Among 14 crystals that contain titanium, the workflow searches for one with a volume per atom of 21.7 Å³ within 0.4 Å³. The volume per atom is obtained from r2SCAN+D3(BJ) calculations in VASP, one candidate at a time. For all candidates, the mean atomic mass is available before the search begins. The values are as follows.

| candidate | mean atomic mass (u) |
|---|---|
| Ti2VTe2S4 (C2/m) | 58.90 |
| HfTiSe4 (P2/m) | 90.37 |
| Ti4Te3SeS4 (Pm) | 65.12 |
| HfTi4Se7S3 (P3m1) | 67.93 |
| HfTiVTe2S4 (Cm) | 73.42 |
| TiAs2O6F2 (P-3m1) | 30.15 |
| TiWSe2S2 (P3m1) | 75.63 |
| Ti4Te3Se3S2 (P3m1) | 72.94 |
| TiTeSe2 (Pm) | 83.35 |
| TiS2 (P6_3mc) | 37.33 |
| TiSn2Se6 (C2/m) | 84.35 |
| MgTiO3 (P4mm) | 24.03 |
| TiS2 (R3m) | 37.33 |
| TiS2 (CdI2 type) | 37.33 |

In earlier results for crystals that contain titanium, the volume per atom mostly rises with the mean atomic mass, so that a higher mean atomic mass goes with a larger volume per atom. The candidates are chosen accordingly.

Starting with Ti4Te3Se3S2, the calculated volume per atom is 23.1 Å³.

Because the value is too high, the search turns to HfTi4Se7S3, which has a lower mean atomic mass (67.93 u). The calculation gives 21.6 Å³.

This value matches 21.7 Å³ within the tolerance, so this crystal is the one that was looked for.